The question here is which of 9 crystals of space group P4/mmm that contain sulfur reaches a degree of spin polarisation near the Fermi level of 26.5 %, within 3.0 %. Candidates are calculated one after the other with PBEsol, using GPAW 26.7.0.

For every candidate, the mean atomic mass is already known. It is given in the following table.

```
candidate	mean atomic mass (u)
BaTi2Sb2S	84.8
Na5NiSN2	26.0
LaVSO2	50.8
La2VCoS6	58.0
Ba2CeCrS6	65.9
Ca2CeWS6	59.6
La2NbCoS6	62.2
Na5NiSO2	26.4
Ba2CeMoS6	70.3
```

Within crystals of space group P4/mmm that contain sulfur, previous results show an opposite trend between the two properties: as the mean atomic mass increases, the degree of spin polarisation near the Fermi level mostly decreases. The next candidate is chosen with this in mind.

For the first candidate, Na5NiSO2, the calculation gives 100.0 %. Too high, so the next choice is Ba2CeCrS6, whose mean atomic mass is higher (65.9 u). The result is 49.2 %. Drawing a straight line through the last two points gives a mean atomic mass of roughly 83.6 u for the target, and the nearest remaining candidate, BaTi2Sb2S (84.8 u), yields 25.1 %. The search stops here, since this crystal is the one that was looked for.